Aim: find the biaxial strain in the (010) plane at which SnS (Cmcm) has an in-plane stress of −2.5 GPa, within 0.2 GPa. Calculations with optB88-vdW in SIESTA. Available settings for the runs: -2, -1, +1 and +2 %. No other values can be run.

Initial setting +1 %. Result: 1.2 GPa. Current value: too high. Since more stretching needs more tensile stress, the next setting is −1 %. Result: −1.2 GPa.

The last two runs, joined by a straight line, put the target near −2.1 %. At −2 %, the nearest setting, the result is −2.5 GPa. Search complete after three runs: −2 %, with −2.5 GPa.